We looked for the biaxial strain in the (0001) plane at which the mean nearest-neighbour distance of Mg3ZnO4 (R-3m) comes to 2.115 Å, give or take 0.002 Å. All runs were done with PBE in VASP. The available runs cover -3, -2, -1 and 0 %, and nothing in between or beyond.

At 0 %, the first result is 2.127 Å.

The value so far is too high. Since stretching a crystal usually moves its atoms apart, the next setting to try is -1 %, which gives 2.115 Å. That counts as a match for the target, and the search ends here after two runs.